Here the target is a degree of spin polarisation near the Fermi level of 97.73 %, within 2.00 %. There are 9 crystals of space group Cmmm to choose from. We work through them one at a time with r2SCAN in the unnamed plane-wave code. The geometries come from an earlier relaxation with PBEsol.

The mean atomic mass is already known for every candidate. It is listed below.

| candidate | mean atomic mass (u) |
|---|---|
| CoNi2Pt | 92.8 |
| Fe5Ni | 56.3 |
| MnCuF4 | 32.4 |
| TaVO4 | 49.3 |
| FeNi2Pt | 92.1 |
| Al5Co2Pt3 | 83.8 |
| VSbO4 | 39.4 |
| ZrHfCo4Ni4 | 74.0 |
| VMnO4 | 28.3 |

Earlier work on crystals of space group Cmmm helps here. In those crystals, the degree of spin polarisation near the Fermi level mostly falls as the mean atomic mass rises. So we pick candidates accordingly.

Our first choice is FeNi2Pt. The calculation gives 56.51 %.

A lower mean atomic mass should bring the value up. So we try Fe5Ni, at 56.3 u. The result is 61.97 %.

The value falls short. We choose VMnO4 next, since its mean atomic mass, 28.3 u, is lower. It gives 98.36 %.

That is the crystal we wanted. It took three runs.